A screen of crystals of space group Pm by formation energy

We look for a crystal with a formation energy of -0.5153 eV/atom, allowing 0.0500 eV/atom, among 12 crystals of space group Pm. One candidate at a time is calculated with PBE in VASP.

For each candidate, the volume per atom is already known from previous calculations:

| candidate | volume per atom (Å³) |
|---|---|
| Au2PTe3I2 | 30.63 |
| Zn4TeSe2S | 24.14 |
| Co2Ni2SiGe3 | 13.10 |
| AlCoAgAs | 15.63 |
| Ge4BiSb3Te10 | 32.89 |
| Cd4Ni2Te3Se3 | 28.76 |
| Zr3TiNb2N6 | 11.29 |
| KCuTe2H2 | 27.99 |
| Al4Ga4P3N5 | 14.37 |
| Y4Sc2InBN8 | 14.17 |
| ZrTiV2Co4Si4 | 12.99 |
| TaNb2CN2 | 11.78 |

Earlier data on crystals of space group Pm show a tendency that helps here. Those with a larger volume per atom mostly also have a higher formation energy, and the next candidate is chosen accordingly. For ZrTiV2Co4Si4, the first candidate, the calculated formation energy is -0.6950 eV/atom. That is too low, so the next candidate has a larger volume per atom: AlCoAgAs, with 15.63 Å³. It gives -0.0567 eV/atom. The last two points, on a straight line, reach the target at a volume per atom near 13.73 Å³. The nearest candidate still untried is Y4Sc2InBN8 (14.17 Å³), which gives -1.2862 eV/atom. A linear estimate from the last two results places the target near a volume per atom of 15.09 Å³. The closest remaining candidate is Al4Ga4P3N5, at 14.37 Å³. It gives -0.5326 eV/atom. That is within the tolerance of the target, and this crystal is the one we wanted.